The question here is which pressure gives Ta2HgMo (Heusler) a density of 16.084 g/cm³, within 0.050 g/cm³. It is answered by a series of PBEsol calculations in VASP. Calculations are available only at the settings 0, 4, 8 and 12 GPa.

The first run, at 0 GPa, gives 15.633 g/cm³. It is established that pressure raises the density. Since the value so far is too low, the search moved to 4 GPa, where the calculation gave 15.918 g/cm³. A straight line fitted to the previous two runs crosses the target at about 6.3 GPa. The next calculation uses the closest available setting, 8 GPa, and yields 16.189 g/cm³. No setting satisfies the tolerance in this case. The results for 4 GPa and 8 GPa, which are neighbours among the available settings, bracket the target of 16.084 g/cm³ without either coming close enough. The best of them is 8 GPa, with 16.189 g/cm³. On a straight line between the two results, the target corresponds to about 6.5 GPa.